## Searching over the biaxial strain in its plane for a wanted band gap of ZrTiSeS3O2 (single layer)

We vary the biaxial strain in its plane for ZrTiSeS3O2 (single layer). The goal is a band gap of 1.68 eV, within 0.02 eV. The calculations use HSE06 in VASP. The crystal structures were relaxed beforehand with PBEsol. Only a fixed set of settings is available. These are 0, +1, +2 and +4 %.

At 0 %, the first run gives 1.62 eV. The first run was made at an extreme setting. Its result was too low. That leaves only the settings on one side. The next choice is +1 %, which gives 1.72 eV. The target, 1.68 eV, falls between the results for 0 % and +1 %. No setting lies between these two. Neither result is close enough. The best available is +1 %, which gives 1.72 eV. Linear interpolation puts the target at about +0.6 %.